This section searches for the share of Zn replaced by Mg that gives ZnO (rock salt) a band gap of 1.368 eV, with a tolerance of 0.200 eV. All runs use PBE, as implemented in VASP 6.6.1. The available settings are limited to 25, 50, 75 and 100 %.

The first run, at 75 %, gives 2.119 eV. Being above the target, this result alone does not show which way to move. A run at 100 % gives 4.490 eV. The value moved away from the target. A run on the other side, at 50 %, gives 1.433 eV. This run is within the tolerance, and the search concludes after three runs.

All runs from this section are summarized below in chronological order.

```
share replaced (%),band gap (eV)
75,2.119
100,4.490
50,1.433
```